The question here is which strain along [100] under uniaxial stress gives Al4CdO7 (C2/c) a minimum direct gap of 3.182 eV, within 0.005 eV. It is answered by a series of PBEsol calculations in VASP 6.6.1. Calculations are available only at the settings -1.2, 0, +1.2 and +2.4 %.

The first run, at 0 %, gives 3.203 eV.
This is too high. A single run does not show which way the setting should move, so a second run is made at +1.2 %. It gives 3.231 eV.
A straight line fitted to the previous two runs crosses the target at about -0.9 %. The next calculation uses the closest available setting, -1.2 %, and yields 3.182 eV.
That result is within the tolerance, and the search is complete after three runs.